# Which biaxial strain in the (110) plane gives C (diamond) the wanted minimum optical phonon frequency

Aim: find the biaxial strain in the (110) plane at which C (diamond) has a minimum optical phonon frequency of 1192 cm⁻¹, within 7 cm⁻¹. Calculations with PBEsol in VASP 6.6.1. Settings that can be run are limited to -3, -1.5, +1.5 and +3 %.

Starting at -1.5 %, the result is 1318 cm⁻¹. Too high. One run does not show which way to go, so a second run at -3 %: 1330 cm⁻¹. Moving the other way, to +1.5 %, gives 1250 cm⁻¹. The last two runs, joined by a straight line, put the target near +4.8 %. At +3 %, the nearest setting, the result is 1194 cm⁻¹. That meets the target 1192 cm⁻¹ within tolerance. Search stopped after four runs.

For reference, the full sequence of runs is tabulated below.

```
strain (%)	min. optical phonon at Γ (cm⁻¹)
-1.5	1318
-3	1330
1.5	1250
3	1194
```